# Looking for a target formation energy among crystals of space group P6_3/mmc

We are looking for a crystal among 12 crystals of space group P6_3/mmc with a formation energy of −0.4777 eV/atom, give or take 0.0900 eV/atom. Each candidate is calculated in turn with MACE-MPA-0 in MACE. Earlier calculations give the mean nearest-neighbour distance for each candidate:

\begin{tabular}{lr}
\hline
candidate & mean nearest-neighbour distance (Å) \\
\hline
RbGaTe2 & 3.08 \\
SiO2 & 1.61 \\
ZrAs & 2.71 \\
AlN & 1.90 \\
TiCuSb & 2.69 \\
WP2 & 2.27 \\
Ti2GeC & 2.28 \\
KMgBO3 & 1.74 \\
GaAuO2 & 2.05 \\
SnO2 & 1.94 \\
MgAlAu2 & 2.72 \\
GeO2 & 1.73 \\
\hline
\end{tabular}

To choose among the candidates, we lean on earlier results for crystals of space group P6_3/mmc. In those, a larger mean nearest-neighbour distance mostly came with a higher formation energy. Our first calculation is for SiO2. The result is −2.9704 eV/atom. To bring the value up, we choose a crystal with a larger mean nearest-neighbour distance, namely RbGaTe2 (3.08 Å). The result is −0.4964 eV/atom. This crystal meets the target of −0.4777 eV/atom within the tolerance, and the search ends.